Goal: pick, from 9 crystals of space group Cm, a crystal with a minimum direct gap of 0.36 eV within 0.04 eV. The minimum direct gap comes from PBE runs in Quantum ESPRESSO, one candidate at a time. Before these runs, PBEsol relaxes each crystal structure.

Below, the table shows the mean atomic mass already available for all candidates.

```
candidate     mean atomic mass (u)
Zn10TeSe8S                      72
Y2Sc2InN5                       45
AlBN2                           16
Y2Sc2AlN5                       36
YSc3GaN5                        36
YAl2Ga2InSb6                    94
Al2PN                           25
Y2Sc2GaN5                       41
B3PN2                           15
```

Earlier results show a trend within crystals of space group Cm. A higher mean atomic mass mostly comes with a smaller minimum direct gap, which points to the next candidate. The search begins with AlBN2. Its minimum direct gap comes out at 4.50 eV. Above target. Next comes YAl2Ga2InSb6, with a higher mean atomic mass (94 u), and the result is 0.34 eV. This crystal satisfies the target of 0.36 eV within the tolerance, and the search closes after two runs.